### Locating the strain along [010] under uniaxial stress at which BaSrHfSnO6 (Pmmm) reaches a target band gap

At which strain along [010] under uniaxial stress does the band gap of BaSrHfSnO6 (Pmmm) reach 4.351 eV, within 0.010 eV? This is answered with r2SCAN calculations in the unnamed plane-wave code. Runs are available only at -1.6, -0.8, 0, +0.8 and +1.6 %.

The first run, at 0 %, gives 4.263 eV. Below target, direction not yet known. A second run at +1.6 % yields 4.130 eV. From a straight line through the two latest results, the target is expected near -1.06 %. At -0.8 %, the nearest setting available, the result is 4.312 eV. By a linear estimate the target lies at about -1.31 %. The next run is at the nearest available setting, -1.6 %: 4.357 eV. This meets the target of 4.351 eV within tolerance, so no further runs are needed.